Searching crystals that contain chlorine for a wanted elastic constant C11

The aim is to find, among 13 crystals that contain chlorine, one with an elastic constant C11 of 41.9 GPa, within 3.0 GPa. We calculate the elastic constant C11 for one candidate at a time with PBE+D3(BJ) in SIESTA 5.4.2. Earlier calculations have already provided the formation energy for all candidates. They are:

| candidate | formation energy (eV/atom) |
|---|---|
| Ba2NaClO6 (Fm-3m) | −1.559 |
| Cs2CdCl2F2 (I4/mmm) | −2.270 |
| RbLaCl4 (R-3m) | −2.552 |
| LiAgCl2 (R-3m) | −1.317 |
| KPb2PCl2 (P-6m2) | −1.077 |
| Cs2CdCl4 (I4/mmm) | −1.969 |
| Rb3BrCl2 (P-6m2) | −2.179 |
| Cs3BrCl2 (P-6m2) | −2.259 |
| KCl (rock salt) | −2.288 |
| Mg2PCl (R3m) | −0.871 |
| Mg2AsCl (R3m) | −0.846 |
| Mg2AsCl (P3m1) | −1.139 |
| KSr2AsCl2 (P-6m2) | −1.931 |

In earlier results for crystals that contain chlorine, the ones with a higher formation energy have mostly had a higher elastic constant C11 too. We use this to pick the next candidate. The search begins with KCl, at 52.4 GPa. The result is above the target, so the next candidate should have a lower formation energy. RbLaCl4, with −2.552 eV/atom, comes out at 42.4 GPa. This crystal is the one we were after, and the search ends.